The question is at which strain along [001] under uniaxial stress the volume per atom of HfO2 (P4_2/nmc) reaches 11.27 Å³, within 0.01 Å³. Calculations with PET-OMat-S in UPET 0.3.1 answer it. Runs are available only at -1, -0.5, 0, +0.5 and +1 %.

The first run, at 0 %, gives 11.25 Å³. So far the value is too low. It is known that stretching a crystal usually gives it more volume. The search therefore moves to +0.5 %, which gives 11.30 Å³. The best available setting is 0 %, with 11.25 Å³. It is not within the tolerance of the target, 11.27 Å³. The target falls between the results of the neighbouring settings 0 % and +0.5 %. Interpolating linearly between them gives about +0.20 %.